This search covers 9 crystals that contain selenium, and the aim is a volume per atom of 27.8 Å³ within 0.2 Å³. Candidates are calculated one by one with LDA in SIESTA 5.4.2.

Known in advance, the mean atomic mass of the candidates is shown below.

| candidate | structure | mean atomic mass (u) |
|---|---|---|
| Mg3Zn2Hg3Se8 | Cmm2 | 89.83 |
| Zr2SeS3 | Cm | 59.60 |
| Na5LiSe6 | P-62m | 49.64 |
| ZnCd2SeS2 | I-4m2 | 72.22 |
| SrSe2 | I4/mmm | 81.85 |
| ZnPb3Se2S2 | Cm | 113.63 |
| HgSe | zinc blende | 139.78 |
| Mg5PbSe3S3 | Cm | 55.15 |
| ZrTi3Te3Se5 | P3m1 | 84.37 |

The choice draws on earlier results for crystals that contain selenium: those with a higher mean atomic mass mostly show a larger volume per atom.

1. The search opens with Zr2SeS3, which gives 21.6 Å³.
2. Since the result is below the target, the next candidate has a higher mean atomic mass. The choice is ZnPb3Se2S2 (113.63 u), which gives 30.2 Å³.
3. According to a straight line through the last two points, a mean atomic mass of about 98.55 u should meet the target. The closest remaining choice, Mg3Zn2Hg3Se8 at 89.83 u, gives 25.7 Å³.

Here the screening comes to an end with no hit. The rule behind the search, together with the results so far, calls for a mean atomic mass between 89.83 u and 113.63 u, and the list of untried candidates holds none in that range. With 25.7 Å³, the value for Mg3Zn2Hg3Se8 was the closest.